Calculations with PBEsol (VASP) were run on one candidate after the other to find which of 9 crystals of space group P4/mmm has an electronic permittivity of 2.18, with a tolerance of 0.08. Listed below is the minimum direct gap for each candidate, as known from earlier calculations.

```
candidate  minimum direct gap (eV)
Na2TaNbO6                      2.0
Rb2BaZnF6                      3.9
BaZrAl2O6                      2.1
K3Ta2NbO9                      2.2
NaLiH2                         3.8
RbHf2InO6                      1.6
RbHf2AlO6                      2.5
RbHf2GaO6                      1.8
KLaZr2O6                       3.2
```

Since, for crystals of space group P4/mmm, a larger minimum direct gap has mostly been found together with a lower electronic permittivity, this trend served as a guide for the choice.

For BaZrAl2O6, the first candidate, the result is 5.57. As the value is above the target, Rb2BaZnF6 is chosen next for its larger minimum direct gap of 3.9 eV, and it gives 2.22. Thus Rb2BaZnF6 is the crystal sought, with 2.22, found in two runs.